This search sought the biaxial strain in the (0001) plane giving ZrV2Se5S (P3m1) a volume per atom of 19.894 Å³, within 0.040 Å³. All runs used PBE+D3(BJ) with GPAW. Runs were possible only at -3.6, -2.4, -1.2 and 0 %.

The search started at 0 %, which gave 20.199 Å³.

The value so far was too high. Since stretching a crystal usually gives it more volume, the next run used -2.4 %, which gave 19.593 Å³.

A straight line through the two latest runs gave about -1.2 % for the target, so the next run was at -1.2 %, the closest available. It gave 19.874 Å³.

The result fell inside the tolerance, so no further runs were made. The search took three runs.